The question was which of 10 crystals of space group C2 has a minimum direct gap of 3.34 eV, within 0.10 eV. The minimum direct gap had to be calculated with r2SCAN+rVV10 in VASP for one candidate at a time. All structures had first been relaxed with PBEsol, and the calculations were made on those.

The known values of mean atomic mass for the candidates are these:

| candidate | mean atomic mass (u) |
|---|---|
| AuAsP2O7 | 40.53 |
| TiGe2O6 | 32.12 |
| SnC3O8 | 23.56 |
| AuAsP2S7 | 50.75 |
| Ge3SnO8 | 38.72 |
| AuAsP2Se7 | 80.60 |
| LaLuTa2O8 | 66.98 |
| Si3Ge3N8 | 29.59 |
| Si3GeO8 | 23.74 |
| Si2GeSnO8 | 31.29 |

The search was guided by a trend seen in earlier results for crystals of space group C2, namely that a higher mean atomic mass mostly comes with a smaller minimum direct gap.

Starting with SnC3O8, I obtained a minimum direct gap of 3.54 eV.

This value is too high. A higher mean atomic mass was called for, so I chose Si3GeO8, at 23.74 u, which gave 5.43 eV.

This went against the rule of thumb: with Si3GeO8, the value moved further from the target. Evidently the mean atomic mass is not the only factor, and I continued. As the value was too high, I moved to AuAsP2S7, whose mean atomic mass of 50.75 u is higher. It gave 1.39 eV.

A straight line through the last two results puts the target at a mean atomic mass of about 37.71 u. Of the candidates left, Ge3SnO8 comes nearest, at 38.72 u, and it gave 3.33 eV.

This is the crystal sought. The search took four runs in total.